We look for a Debye temperature of 344 K, within 10 K, among 9 crystals of four elements. The Debye temperature is calculated with PET-OMAD-S in UPET, one candidate at a time.

Here is the mean atomic mass of each candidate. These values are already known.

```
candidate            mean atomic mass (u)
Lu3ScAu4Sn4 (P-43m)                   153
Ga6SbAsP4 (C222)                       62
ZrZnCu2Se4 (I-4)                       75
Al2In3Sb3P2 (Imm2)                     83
NbW2CN2 (P3m1)                         83
AlGa4As2P3 (Cm)                        55
CsCaIBr2 (P4/mmm)                      92
BaCaPd4P4 (I4/mmm)                     73
TiNbMo2Si8 (Pm)                        46
```

Earlier results give us a rule of thumb for crystals of four elements. When the mean atomic mass is higher, the Debye temperature is mostly lower. This guides which candidate we try.

1. The first candidate is TiNbMo2Si8. Its Debye temperature comes out as 543 K.
2. Too high. The next candidate should have a higher mean atomic mass. We choose CsCaIBr2, whose mean atomic mass is 92 u, and get 155 K.
3. Draw a straight line through the last two results. It reaches the target near a mean atomic mass of 70 u. The closest remaining candidate is BaCaPd4P4 (73 u), and it gives 329 K.
4. The result is too low. We move to a lower mean atomic mass and take Ga6SbAsP4 (62 u). It gives 347 K.

That is close enough to 344 K. This crystal is the one we wanted.